Candidates are 12 crystals that contain niobium. Want density of states near the Fermi level at 0.506 states/eV per atom, within 0.010 states/eV per atom. rSCAN in Quantum ESPRESSO, one at a time. Before these runs, all structures were relaxed with r2SCAN. Each candidate's mean atomic mass is already available. Here it is.

| candidate | structure | mean atomic mass (u) |
|---|---|---|
| NbSi2 | P6_222 | 50 |
| NbPtIrW | Pmm2 | 166 |
| TiNbMoSi6 | P2 | 45 |
| NbO2 | rutile | 42 |
| TiNbN2 | P4/mmm | 42 |
| TaNbMo2P4 | Amm2 | 74 |
| NbMo2 | CdI2 type | 95 |
| NbAg | CsCl type | 100 |
| TiNbAlC | P-6m2 | 45 |
| NbWMo | P3m1 | 124 |
| TiNbCN | P4/mmm | 42 |
| TaNb4N5 | Cm | 62 |

Among crystals that contain niobium, earlier results link a higher mean atomic mass to a higher density of states near the Fermi level in most cases. The choice follows this.

Started with TiNbN2. Got 0.464 states/eV per atom. Too low a result points to a higher mean atomic mass, and NbSi2, at 50 u, is calculated next, yielding 0.353 states/eV per atom. NbSi2 breaks the trend. Cannot rely on mean atomic mass alone. Search goes on. Under target, so higher mean atomic mass next. Candidate NbMo2, mean atomic mass 95 u. Result: 0.504 states/eV per atom. This is the one. We stop here.